Target: a bulk modulus of 110.9 GPa, within 3.0 GPa. Candidates: 14 crystals that contain zinc. Each is calculated with PBEsol in VASP, one at a time.

The mean nearest-neighbour distance of each candidate is known from earlier calculations:

| candidate | structure | mean nearest-neighbour distance (Å) |
|---|---|---|
| SrMg2ZnIn | I4mm | 2.88 |
| ZnCuAs | half-Heusler | 2.52 |
| ZnSiN2 | R-3m | 1.99 |
| Mg3ZnTeSe2S | Amm2 | 2.52 |
| YZn | CsCl type | 3.05 |
| ZnBe3Cd2Te3Se3 | P31m | 2.36 |
| ZnCu2SiSe4 | I-42m | 2.35 |
| MgZnHg2Te4 | Pmm2 | 2.75 |
| CaZnO2 | P-6m2 | 2.16 |
| SrCaZnN2 | Cmcm | 2.07 |
| Zn2SeS | R-3m | 2.55 |
| Zn2HgTe3 | I-4m2 | 2.67 |
| ZnCdSe2 | Pmc2_1 | 2.49 |
| CsZnAs | P-6m2 | 2.89 |

Among crystals that contain zinc, earlier results link a larger mean nearest-neighbour distance to a lower bulk modulus in most cases. We use this to choose. The search begins with ZnCdSe2. The calculated bulk modulus is 58.0 GPa. Too low. Next is CaZnO2, whose mean nearest-neighbour distance is smaller at 2.16 Å. The result is 112.0 GPa. This crystal is the one that was looked for.